Sought: the biaxial strain in the (001) plane that gives CoPt7 (Fm-3m) an in-plane stress of 4.97 GPa, within 0.60 GPa. All runs were made with r2SCAN in the unnamed plane-wave code. No settings other than -2, -1, +1 and +2 % were considered in the calculations.

The search is started at +1 %, where 2.78 GPa is obtained.

The next run used +2 %, which gave 5.15 GPa. This setting was chosen on the side indicated by physics, since more stretching needs more tensile stress and the preceding value was too low.

This value lies within the tolerance, so the search was concluded after two runs.

Interpolation between the runs places the exact value of 4.97 GPa at about +1.92 %.